We used VASP with PBE+D3(BJ) to work out which strain along [11-20] under uniaxial stress gave Se (P3_221) a minimum direct gap of 0.416 eV, allowing 0.005 eV either way. Only the settings -2.25, -1.5, -0.75 and 0 % are admissible for the calculations.

We started at 0 % and got 0.508 eV.
That first run, at the outermost setting, gave a value that was too high. Nothing lay past it, so we went the other way to -1.5 %, and the result was 0.444 eV.
A straight line through the last two runs reached the target at about -2.16 %. The nearest setting available was -2.25 %, and it gave 0.418 eV.
So we had hit the target within the tolerance and stopped.

The runs we described are gathered here in the order in which we carried them out.

```
strain (%)  minimum direct gap (eV)
0                             0.508
-1.5                          0.444
-2.25                         0.418
```